Among 12 crystals of four elements, we searched for one with a density of 5.782 g/cm³, within 0.100 g/cm³, calculating one candidate at a time with VASP at the revTPSS level.

The following table lists the mean atomic mass, already known, for each of the candidates.

| candidate | mean atomic mass (u) |
|---|---|
| Zr2NbCN2 (P-3m1) | 52.56 |
| ZrTiPb2O6 (P4mm) | 64.95 |
| GeSnSeS (P3m1) | 75.59 |
| Zn2CdHg2S5 (Imm2) | 80.47 |
| AlIn2BO6 (R32) | 36.34 |
| MgInB2C2 (Pmm2) | 30.79 |
| Li2ZrTeO6 (R3) | 32.87 |
| Sr2AlBiO6 (Fm-3m) | 50.72 |
| HfSnPb2O6 (P4/mmm) | 80.76 |
| Sc3GaIn4N8 (P3m1) | 48.50 |
| Cs2AlAgH6 (Fm-3m) | 40.67 |
| BaSrZr2O6 (R3m) | 50.34 |

The choice among the candidates is guided by earlier results for crystals of four elements, in which a higher mean atomic mass mostly came with a higher density.

Calculated first, Li2ZrTeO6 has a density of 5.056 g/cm³. Being too low, this led us to a candidate with a higher mean atomic mass, namely Cs2AlAgH6 (40.67 u), for which the calculation gives 4.653 g/cm³. The result for Cs2AlAgH6 runs counter to the rule of thumb and lies further from the target, so the mean atomic mass does not settle the matter by itself. With the result below the target, we turned to Zr2NbCN2, whose mean atomic mass of 52.56 u is higher, and found 7.371 g/cm³. On a linear estimate from the two most recent results, the target corresponds to a mean atomic mass near 45.61 u. The closest remaining candidate is Sc3GaIn4N8, at 48.50 u. Its result is 5.421 g/cm³. On a linear estimate, the target should be met at a mean atomic mass near 49.25 u. BaSrZr2O6, with a mean atomic mass of 50.34 u, is the nearest of the remaining crystals and gives 5.700 g/cm³. This crystal is therefore the one that was looked for, and the search ends after five runs.